Identification of a crystal with a given electron affinity among single layers

The question addressed was which of 10 single layers attains an electron affinity of 4.01 eV, within 0.09 eV. The electron affinity was calculated successively for single candidates, using PBEsol+D3(BJ) with GPAW. The crystal structures had been relaxed beforehand with r2SCAN+D3(BJ). From earlier calculations, the following values of band gap are available for the candidates.

| candidate | band gap (eV) |
|---|---|
| MgZnI4 | 2.310 |
| Ge3Sb2O9 | 4.164 |
| PbI2 | 2.542 |
| BiSb3Se6 | 0.591 |
| Sb2Te2Se | 0.579 |
| Bi2Se3 | 0.863 |
| As2Se3 | 0.673 |
| GaIn5Se4S2 | 1.497 |
| SnSe2 | 0.776 |
| SbAsO4 | 3.783 |

Since, for single layers, a larger band gap has mostly been accompanied by a smaller electron affinity in earlier results, candidates are chosen with this in view. Ge3Sb2O9 was calculated first, yielding an electron affinity of 2.22 eV. A result below the target was obtained, so GaIn5Se4S2 was selected, having a smaller band gap of 1.497 eV. The calculation gave 4.50 eV. A linear estimate from the last two results indicated a band gap of about 2.070 eV. The nearest remaining candidate, MgZnI4 (2.310 eV), yielded 3.95 eV. The target of 4.01 eV is thus met within the tolerance, and the search is concluded after three runs.